Adjusting biaxial strain in the (100) plane to obtain a given band gap for MoSeS (C2/m)

I want to find the biaxial strain in the (100) plane at which MoSeS (C2/m) has a band gap of 1.022 eV, within 0.020 eV. For this, I run r2SCAN+D3(BJ) calculations in VASP. The set of settings I can compute is fixed to -2, -1, 0, +1 and +2 %, and no other setting can be checked.

Run 1 is at +1 %. It gives 0.908 eV. The value is too low, but I do not yet know the direction. At -1 %, I obtain 1.020 eV. This is within the tolerance, so I stop here.